## Thickness of a film with (0001) faces needed for a given mean nearest-neighbour distance in Li2AuP (P6_3/mmc)

The aim is to find the thickness of a film with (0001) faces at which Li2AuP (P6_3/mmc) has a mean nearest-neighbour distance of 2.4761 Å, within 0.0030 Å. Method: PBE in the unnamed code. The search is limited to 3.9, 7.8, 11.7 and 15.6 Å, as runs at other settings are not possible.

At 7.8 Å the result is 2.5145 Å. That is too high, and one run does not show which way to go. A second run at 3.9 Å gives 2.4758 Å. The result lies within the tolerance, so no further run is needed.